# Screening crystals that contain aluminium by minimum direct gap

We search 11 crystals that contain aluminium for a minimum direct gap of 2.9 eV within 0.1 eV, calculating each candidate separately with PBE in FLEUR.

The following table gives the known mean atomic mass for all candidates.

```
candidate   structure  mean atomic mass (u)
Y2Sc2Al3N7       R-3m                    32
YSc4Al2N7         R3m                    30
Al2SeS         Pmn2_1                    41
GaAlN2         P4/mmm                    31
GaAl3As4        P-4m2                    56
Al3BN4           Pmm2                    18
HfAl2SnO6      P4/mmm                    45
Al2O3             R3m                    20
Ga3AlAs4         P3m1                    67
AlInAsP          P3m1                    62
AlGaIn2O6       P-6m2                    42
```

For crystals that contain aluminium, earlier results link a higher mean atomic mass to a smaller minimum direct gap in most cases, and the choice of the next candidate follows this trend.

We start with AlInAsP, whose minimum direct gap comes out as 0.7 eV. To raise the value, the next candidate is YSc4Al2N7, with a lower mean atomic mass of 30 u. It gives 1.0 eV. Too low, so we choose Al3BN4, whose mean atomic mass is lower at 18 u. Its result is 2.9 eV. The result falls within the tolerance of the target, so this crystal is the one sought, found after three runs.